Effect of share of N replaced by Sb on the volume per atom of AlN (wurtzite)

Target: a volume per atom of 25.90 Å³ for AlN (wurtzite), within 1.00 Å³. Setting varied: share of N replaced by Sb. Method: r2SCAN in VASP. The data set covers 0, 25, 75 and 100 % and no other settings.

The first run, at 100 %, gives 29.55 Å³. The first result, from an end setting, was too high. Settings on one side are all that is left. We try 25 % next. The result is 14.85 Å³. Drawing a straight line through the last two results puts the target near 81 %. The closest setting we can use is 75 %. The result is 23.46 Å³. There is no setting within the tolerance. The target, 25.90 Å³, lies between the results for 75 % and 100 %. No other setting falls between these two. Of the two, 75 % is closer, with 23.46 Å³. A linear estimate for the target is about 85 %.